This search looks for the biaxial strain in the (110) plane at which Sr2NbFeO6 (P4/mmm) reaches a volume per atom of 13.144 Å³, within 0.040 Å³. I ran the calculations with r2SCAN in VASP. The available settings are limited to 0, +1.5, +3 and +4.5 %, and I have no runs at any other value.

The first run, at +1.5 %, gave 12.913 Å³. So far the result is too low. It is known that stretching a crystal usually gives it more volume. On that basis I continued with +4.5 %, which gave 13.423 Å³. A straight line through the last two runs reaches the target at about +2.9 %. The nearest available setting is +3 %, which gave 13.165 Å³. The result lies within the tolerance of the target, so no further runs are needed.